# Selecting a crystal by bulk modulus from a set of crystals of space group P4/nmm

Using r2SCAN calculations in GPAW 26.7.0, one crystal at a time, we look among 8 crystals of space group P4/nmm for a bulk modulus of 55.8 GPa, within 1.0 GPa.

Earlier calculations give the mean nearest-neighbour distance of each candidate, as listed in the table below.

```json
[
  {"candidate": "CoSiGe", "mean nearest-neighbour distance (Å)": 2.3497},
  {"candidate": "NaCuSe", "mean nearest-neighbour distance (Å)": 2.6861},
  {"candidate": "CsLiCl2", "mean nearest-neighbour distance (Å)": 2.6880},
  {"candidate": "NaTiAs", "mean nearest-neighbour distance (Å)": 2.7426},
  {"candidate": "KNaSe", "mean nearest-neighbour distance (Å)": 3.0903},
  {"candidate": "KMnAs", "mean nearest-neighbour distance (Å)": 2.8529},
  {"candidate": "CsLiBr2", "mean nearest-neighbour distance (Å)": 2.8436},
  {"candidate": "NaCuS", "mean nearest-neighbour distance (Å)": 2.5792}
]
```

For crystals of space group P4/nmm, earlier results indicate that mean nearest-neighbour distance and bulk modulus mostly run against each other. A larger mean nearest-neighbour distance tends to mean a smaller value of bulk modulus, and we let this steer the search.

For NaTiAs, our first candidate, the result is 49.1 GPa. Since the result is too low, we choose CsLiCl2, whose mean nearest-neighbour distance of 2.6880 Å is smaller. The calculation gives 20.6 GPa. Contrary to our rule of thumb, CsLiCl2 takes us further from the target. Clearly the mean nearest-neighbour distance does not decide everything, and the search goes on. We are below the target and therefore move to a smaller mean nearest-neighbour distance. For NaCuS, at 2.5792 Å, we find 55.1 GPa. With this result the search ends, since the crystal matches the target of 55.8 GPa.